At which pressure does the band gap of K5AgTe3 (P-62m) come to 1.04 eV, within 0.01 eV? Calculations with PBEsol in VASP 6.6.1 are used to answer this. The available settings are limited to 0, 0.5, 1 and 2 GPa.

A first run at 0 GPa yields 1.18 eV. The first run used the setting at one end of the range. Its value was too high. Only settings on one side are left, so 0.5 GPa is next. It gives 1.16 eV. Continuing in the same direction, the next run is at 1 GPa and yields 1.12 eV. The linear estimate from the last two runs is about 2.00 GPa. The closest setting that can be run is 2 GPa, and it gives 1.04 eV. The run at 2 GPa gives 1.04 eV, which meets the target of 1.04 eV after four runs.